## Screening crystals of space group R-3m that contain nitrogen for a target mean nearest-neighbour distance

Among 14 crystals of space group R-3m that contain nitrogen, which one has a mean nearest-neighbour distance of 2.117 Å? The tolerance is 0.005 Å. Candidates are calculated one after another with PBEsol in VASP. The table below lists the mean atomic mass of each candidate, which is already known.

```
candidate   mean atomic mass (u)
Hf4NbN5                       88
Zr2Hf3N5                      79
AlGa2In2N5                    47
Y2Al3In3N8                    45
AlBN2                         16
TaNb2CrN4                     59
Zr2Ti2CN3                     42
Ti5CN4                        31
Hf2Nb2CN3                     75
Nb3V2N5                       45
Li4IN                         28
Hf3N2                        113
Hf3TiN4                       80
Hf2V3N5                       58
```

Among crystals of space group R-3m that contain nitrogen, a higher mean atomic mass mostly goes with a larger mean nearest-neighbour distance. The search uses this rule to choose the next candidate.

Candidate one is TaNb2CrN4. Its calculated mean nearest-neighbour distance is 2.137 Å. The value is above the target. The next candidate needs a lower mean atomic mass. Hf2V3N5 has 58 u and gives 2.115 Å. The tolerance is met by this crystal. The search took two runs in total.